**Search over pressure for a target volume per atom of Fe3Ni (Fm-3m)**

Calculations with PBEsol in VASP are used to find the pressure at which the volume per atom of Fe3Ni (Fm-3m) comes to 10.517 Å³, within 0.030 Å³. Only the settings 0, 3, 6, 9 and 12 GPa are available for the runs.

A first run was made at 3 GPa, giving 10.941 Å³. The result so far is too high. Given that pressure lowers the volume per atom, the appropriate next setting is 9 GPa, and the value obtained with it is 10.663 Å³. A linear estimate from the last two runs places the target near 12.2 GPa. The closest available setting is 12 GPa, where 10.533 Å³ was obtained. The tolerance is met, so the search is ended here.